Problem: which of 11 crystals of three elements has an elastic constant C12 of 35.96 GPa, within 7.00 GPa? The elastic constant C12 is calculated for one candidate at a time with SevenNet-0 in SevenNet. Before starting, we collect the volume per atom of each candidate from earlier calculations in a table.

| candidate | volume per atom (Å³) |
|---|---|
| VMoN2 (R-3m) | 9.5 |
| BaZrO3 (cubic perovskite) | 15.4 |
| Ta3VC4 (Pm-3m) | 10.8 |
| BaCaF4 (R-3m) | 17.4 |
| Al5Co4Ni (P4/m) | 11.7 |
| TiMoSi (P-62m) | 15.2 |
| WSiC2 (P-4m2) | 11.5 |
| Zn2TeS (P3m1) | 24.8 |
| K3PBr6 (Fm-3m) | 37.1 |
| Na2SeO (P31m) | 20.3 |
| GaBP2 (P-4m2) | 15.7 |

Here we rely on earlier results for crystals of three elements, in which a larger volume per atom mostly goes together with a lower elastic constant C12.

For BaZrO3, the first candidate, the result is 85.58 GPa. To bring the value down, Na2SeO is calculated (volume per atom 20.3 Å³, larger): 20.35 GPa. Drawing a straight line through the last two points suggests a volume per atom of roughly 19.1 Å³. We take BaCaF4, with 17.4 Å³, and obtain 56.37 GPa. In this exercise the search finds no crystal. The results so far, read with the guiding rule, narrow the volume per atom of the wanted crystal to the range from 17.4 Å³ to 20.3 Å³. No untried candidate has a value in that range. The best result, 20.35 GPa, belongs to Na2SeO.